**Finding the pressure that gives NbP (I4_1md) a desired lattice parameter c**

Suppose we need the lattice parameter c of NbP (I4_1md) to be 11.13 Å, within 0.02 Å. Calculations with PET-OMAD-S in UPET 0.3.1 tell us which pressure achieves this. Calculations are available only at the following settings: 0, 3, 6 and 12 GPa.

The first run, at 0 GPa, gives 11.29 Å. The value so far is too high. Since pressure usually shortens the lattice parameters, the next setting to try is 6 GPa, which gives 11.12 Å. With that, the target is met within the tolerance, and the search ends. For reference, an interpolation between the runs gives about 5.65 GPa for exactly 11.13 Å.